The question is which of 9 crystals of space group Imma has a maximum instantaneous d-shell moment of 1.771 μB, within 0.040 μB. I calculate the maximum instantaneous d-shell moment with PBEsol+DMFT in w2dynamics 1.1.5 on the bands of Quantum ESPRESSO 7.5, one candidate at a time. All structures used here had already been relaxed with r2SCAN. The calculations assume a paramagnet at 600 K. The candidates and their maximum lasting d-shell moments, taken from earlier calculations, are listed below.

```
candidate  max. lasting moment of a d shell (μB)
YFeCo                                        1.7
AlCuMo                                       0.1
VIr2W                                        0.2
ScFeCo                                       1.3
NiBiO3                                       0.6
LaFeCo                                       2.0
ZrFeCo                                       1.1
VMoN                                         0.2
AlCoGe                                       0.1
```

My choice follows a trend from earlier results for crystals of space group Imma: a larger maximum lasting d-shell moment mostly means a larger maximum instantaneous d-shell moment.

Starting with ScFeCo, I obtain a maximum instantaneous d-shell moment of 2.147 μB. The value lies above the target, which points to a smaller maximum lasting d-shell moment. The next candidate is VIr2W, with 0.2 μB, and it yields 1.827 μB. Above the target, so next comes AlCuMo, whose maximum lasting d-shell moment is smaller at 0.1 μB. It gives 1.787 μB. This is the crystal I was looking for, so the search ends here.